Which biaxial strain in the (110) plane brings the mean nearest-neighbour distance of AlAs (zinc blende) to 2.3855 Å? We accept anything within 0.0020 Å. To find out, we run GFN1-xTB in tblite 0.8.0. The catch is that runs exist for -2.4, -1.6, -0.8 and 0 % and for nothing in between.

Start with 0 %. The value comes out at 2.4159 Å.

The value came out too high. What we know is that stretching a crystal usually moves its atoms apart. So -0.8 % is the sensible next step. It gives 2.4048 Å.

A linear estimate from the last two points puts the target near -2.19 %. We run at -2.4 %, the closest available setting. That gives 2.3857 Å.

This is close enough to 2.3855 Å. We are done, after three runs.